### Biaxial strain in the (100) plane as a handle on the mean nearest-neighbour distance of NiPdSi2 (P2_1)

Using r2SCAN in VASP, we vary the biaxial strain in the (100) plane for NiPdSi2 (P2_1) until its mean nearest-neighbour distance comes to 2.3415 Å, within 0.0030 Å. Runs are possible only at the following settings: 0, +1.5, +3 and +4.5 %.

The first run, at 0 %, gives 2.3924 Å. An extreme setting was used first, and the result was too high. The remaining candidates all lie on one side of it. Next is +1.5 %, with a result of 2.3747 Å.

A straight line through the two latest results hits the target at about +4.3 %. The closest setting is +4.5 %, with a result of 2.3362 Å. The target lies between the results at +1.5 % and +4.5 %, so we try +3 %, which lies between them. It gives 2.3503 Å. There is no setting that works here. The target of 2.3415 Å falls between the results for +3 % and +4.5 %, two neighbouring settings, and both miss it by more than the tolerance. +4.5 % is nearer, at 2.3362 Å. A straight-line estimate gives about +3.9 %.

The runs described above are listed here in the sequence in which they were done.

<table>
<tr><th>strain (%)</th><th>mean nearest-neighbour distance (Å)</th></tr>
<tr><td>0</td><td>2.3924</td></tr>
<tr><td>1.5</td><td>2.3747</td></tr>
<tr><td>4.5</td><td>2.3362</td></tr>
<tr><td>3</td><td>2.3503</td></tr>
</table>